We determine the share of Ga replaced by Al at which the Debye temperature of Ga3In3As4P2 (C222) reaches 274 K to within 1 K, using MACE-MPA-0 calculations performed with MACE. The available runs are restricted to settings of 0, 33.3, 66.7 and 100 %.

An initial calculation at 66.7 % yields 284 K. The first value is above the target, and a single point cannot show the trend. A run at 0 % therefore follows, giving 265 K. A linear estimate from the last two runs gives about 32 %. The nearest setting that can be used is 33.3 %, yielding 273 K. The result agrees with the target of 274 K within the tolerance, which concludes the search.